Search over thickness of a film with (110) faces for a chosen mean nearest-neighbour distance of Mo (bcc)

Aim of these runs: find the thickness of a film with (110) faces at which the mean nearest-neighbour distance of Mo (bcc) comes to 2.6744 Å within 0.0020 Å. Method: spline MEAM, program: LAMMPS. Runs are possible at 6.7, 11.2, 15.6 and 20.1 Å only, so I have to work with those points.

I start at 20.1 Å, which gives 2.7067 Å. My first run was at one end of the range of settings, and its value came out too high. That leaves only settings on one side, so I ran 11.2 Å next. It gives 2.6781 Å. That moved the right way but not far enough, so I go further, to 6.7 Å. It gives 2.6735 Å. This is close enough to 2.6744 Å, and the search ends.

For reference, here are all the runs, in the order I ran them.

| thickness (Å) | mean nearest-neighbour distance (Å) |
|---|---|
| 20.1 | 2.7067 |
| 11.2 | 2.6781 |
| 6.7 | 2.6735 |